My goal was a volume per atom of 13.93 Å³ for VPd3 (I4/mmm), within 0.03 Å³, by adjusting the biaxial strain in the (001) plane. I did the calculations in VASP at the PBEsol level. Runs are possible only at -2.4, -1.2, 0, +1.2 and +2.4 %.

I began with 0 %, which gave 14.01 Å³. The last result was too high, and since stretching a crystal usually gives it more volume, −1.2 % was the sensible next setting. That run gave 13.87 Å³. I could not find a setting within the tolerance. The target, 13.93 Å³, lies between what I got for −1.2 % and for 0 %, which are next to each other in the list. −1.2 % is closer, with 13.87 Å³, and linear interpolation suggests the target would be reached near −0.7 %.